The aim was to find which of 10 crystals of space group R-3m that contain oxygen had a Fermi velocity of 1.326 ×10⁵ m/s, within 0.200 ×10⁵ m/s. The Fermi velocity was calculated for one candidate at a time with PBEsol in SIESTA.

For all candidates, the mean atomic mass was known beforehand:

| candidate | mean atomic mass (u) |
|---|---|
| CuAuO2 | 73.13 |
| Ti2CO | 30.94 |
| MgPdO2 | 40.68 |
| MgFeO2 | 28.04 |
| NaNiO2 | 28.42 |
| NaFeO2 | 27.71 |
| Nb2CO | 53.46 |
| MgPtO2 | 62.85 |
| Nb2BO | 53.16 |
| CdCoO2 | 50.84 |

For crystals of space group R-3m that contain oxygen, earlier results indicated that the Fermi velocity was mostly higher when the mean atomic mass was higher. Candidates were picked on that basis.

1. First, Nb2BO was calculated. Its Fermi velocity came out as 7.279 ×10⁵ m/s.
2. Above target, so the search moved to a lower mean atomic mass: NaFeO2 (27.71 u) gave 1.052 ×10⁵ m/s.
3. A straight line through the two latest results set the target near a mean atomic mass of 28.83 u, so NaNiO2, at 28.42 u, was calculated next. It gave 1.364 ×10⁵ m/s.

This was the crystal sought, and the search for 1.326 ×10⁵ m/s ended after three runs.